For Si4GeSn2C (Cm), the biaxial strain in the (001) plane that gives a mean nearest-neighbour distance of 2.198 Å, within 0.001 Å, is sought with MACE-MPA-0 calculations in MACE. Only the settings -0.75, 0, +0.75 and +1.5 % are available for runs.

The search starts at 0 % and gets 2.203 Å. The value so far is too high. Since stretching a crystal usually moves its atoms apart, the next run uses −0.75 %, which gives 2.198 Å. This is within tolerance of the target, 2.198 Å, and the search ends after two runs.